Which of 10 crystals of space group P6_322 that contain nitrogen reaches a formation energy of −1.01 eV/atom, within 0.04 eV/atom? To answer this, I computed the formation energy of one candidate at a time with PET-OMat-S in UPET 0.3.1.

From earlier calculations, I compiled the mean nearest-neighbour distance of all candidates, as listed below.

| candidate | mean nearest-neighbour distance (Å) |
|---|---|
| W3N | 2.11 |
| Fe3N | 1.91 |
| Ti3N | 2.08 |
| Zr3N | 2.27 |
| Ni3N | 1.88 |
| Pt3N | 2.13 |
| Co3N | 1.87 |
| ZrMo2N3 | 2.21 |
| Zr3C2N | 2.33 |
| Mo3N | 2.09 |

Within crystals of space group P6_322 that contain nitrogen, earlier calculations show that the formation energy mostly moves against the mean nearest-neighbour distance, such that a larger mean nearest-neighbour distance means a lower formation energy. The search followed this trend. I started the search with Ni3N, whose formation energy came out as 0.01 eV/atom. The result lies above the target, which calls for a larger mean nearest-neighbour distance. I took W3N, at 2.11 Å, and its calculation gave −0.06 eV/atom. Since the result is above the target, the next candidate was Zr3N, with a larger mean nearest-neighbour distance of 2.27 Å. This gave −0.99 eV/atom. This agrees with −1.01 eV/atom within the tolerance, so no further candidates needed to be examined.